The question addressed here is which pressure brings the mean nearest-neighbour distance of ZnNi2Ge (Heusler) to 2.48 Å, to within 0.01 Å, and it is answered by a series of PET-OMat-S calculations with UPET. Runs are available at 0, 1.5, 3 and 6 GPa and at no other setting.

We begin at 0 GPa, where the calculation yields 2.52 Å. As the current result is too high and pressure usually brings the atoms closer together, the search continues on the side this indicates, with 1.5 GPa. That run gives 2.51 Å. Drawing a straight line through the two most recent results, we estimate that the target is reached near 6.0 GPa. We therefore run at 6 GPa, the closest available setting, and obtain 2.48 Å. The result therefore agrees with the target of 2.48 Å within the tolerance, and no further runs are needed.

The complete sequence of runs, from the first to the last, is given in the following table.

| pressure (GPa) | mean nearest-neighbour distance (Å) |
|---|---|
| 0 | 2.52 |
| 1.5 | 2.51 |
| 6 | 2.48 |